Search over biaxial strain in the (0001) plane for a wanted static permittivity in LiAlO2 (R-3m)

Runs with PBEsol in VASP 6.6.1 are to find the biaxial strain in the (0001) plane at which the static permittivity of LiAlO2 (R-3m) is 12.19, within 0.07. Choice of setting is restricted to -0.75, 0, +0.75 and +1.5 %.

First run at −0.75 %: 10.81.
Too low at the first run, which used the outermost setting. The next run therefore uses 0 % and gives 11.23.
The last two points, joined by a straight line, give about +1.71 %. Closest available is +1.5 %, giving 12.22.
This lies within tolerance. No further runs are needed.